Our goal: tune the biaxial strain in the (001) plane until the band gap of Cs2LiIrC6N6 (Fm-3m) comes to 6.580 eV, to within 0.006 eV. Each run is an HSE06@PBE calculation done in GPAW. The geometry of each crystal comes from an earlier relaxation with PBEsol. The settings we can run are 0, +1.2, +2.4 and +3.6 %, and those are the only ones available to us.

At 0 %, our first calculation comes out at 6.624 eV. Starting at the edge of the available settings gave a value above what we want. Nothing lies past that edge, so the search can only continue inward, with +2.4 %. That run gives 6.540 eV. A straight line through the last two runs reaches the target at about +1.3 %. The nearest setting we can use is +1.2 %, and it gives 6.582 eV. That is within the tolerance of the target, so the search ends here.

Every run mentioned so far appears in the table below, earliest first.

```
strain (%),band gap (eV)
0,6.624
2.4,6.540
1.2,6.582
```